Search for the strain along [010] under uniaxial stress that sets the minimum optical phonon frequency of ZnSiO3 (C2/m)

This section searches for the strain along [010] under uniaxial stress that gives ZnSiO3 (C2/m) a minimum optical phonon frequency of 68.4 cm⁻¹, with a tolerance of 2.0 cm⁻¹. All runs use PBE, as implemented in the unnamed code. The available settings are limited to 0, +1, +2 and +3 %.

The first run, at 0 %, gives 105.2 cm⁻¹. Settings on only one side remain after the first run, at an extreme setting, returned a value that is too high. Running +1 % next gives 100.8 cm⁻¹.

Moving further in the same direction, to +2 %, gives 90.4 cm⁻¹. This step was in the right direction but too short. Continuing to +3 % gives 68.0 cm⁻¹. This run is within the tolerance, and the search concludes after four runs.

Each run described above appears in the table below, in the order in which it was made.

| strain (%) | min. optical phonon at Γ (cm⁻¹) |
|---|---|
| 0 | 105.2 |
| 1 | 100.8 |
| 2 | 90.4 |
| 3 | 68.0 |